For CaLiGaAs2 (P3m1), we search for the biaxial strain in the (0001) plane that brings the volume per atom to 21.6 Å³, accepting any result within 0.1 Å³. All runs use PBE in CP2K. Runs are available at -3.6, -2.4, -1.2 and 0 % and at no other settings.

At 0 %, the starting point, the calculation yields 22.0 Å³. The value obtained so far is too high. Since stretching a crystal usually gives it more volume, the next run uses -2.4 %, which gives 21.2 Å³.

Fitting a straight line through the last two runs, we expect the target near -1.2 %. The closest setting available is -1.2 %, and there the result is 21.6 Å³. The target is reached at -1.2 %, where the result is 21.6 Å³. In total the search needed three runs.

The following table gathers the runs described above, kept in the order in which they were done.

| strain (%) | volume per atom (Å³) |
|---|---|
| 0 | 22.0 |
| -2.4 | 21.2 |
| -1.2 | 21.6 |